The share of O replaced by S at which the refractive index of BPO4 (I-4) reaches 1.6, within 0.1, is sought by calculations with PBEsol in VASP. Calculations are available for 0, 25, 50, 75 and 100 % only.

A first run at 75 % gives 2.4.
Too high a value is obtained, so a second run is made at 100 % to establish the direction. The result is 2.6.
The last step went the wrong way, so 50 %, on the other side, is tried next. It gives 2.1.
The direction was correct, though the target was not yet reached. At 0 %, further along, 1.6 is obtained.
The target is thus met within the tolerance after four runs.